Which of the crystals of the CsCl type has the density we want?

Which of 13 crystals of the CsCl type has a density of 13.18 g/cm³, within 0.30 g/cm³? Calculations with WC in SIESTA 5.4.2, one candidate at a time, can find out.

The mean atomic mass of every candidate is already known and is listed below.

```
candidate  mean atomic mass (u)
MnAu                        126
MgTl                        114
VMn                          53
NaS                          28
LiAu                        102
TiPt                        121
AlRu                         64
ZrRh                         97
TaPt                        188
NbPt                        144
NbRu                         97
MgAu                        111
FeCo                         57
```

Earlier results for crystals of the CsCl type show that those with a higher mean atomic mass mostly have a higher density as well, which helps guide the choice.

The search starts with LiAu, which gives 11.73 g/cm³. Since the value is below the target, MgTl follows, its mean atomic mass of 114 u being higher. It returns 7.81 g/cm³. With MgTl, the value drifts away from the target despite the rule of thumb. So mean atomic mass is only part of the picture, and the search carries on. Since the value is below the target, TaPt follows, its mean atomic mass of 188 u being higher. It returns 18.78 g/cm³. Joining the last two results with a straight line points to a mean atomic mass of roughly 150 u. That makes NbPt, with 144 u, the next choice. It returns 14.33 g/cm³. Going by a straight line through the last two results, the target should sit at a mean atomic mass of about 133 u. Next comes MnAu (126 u), giving 13.05 g/cm³. This crystal fits, and the search ends here.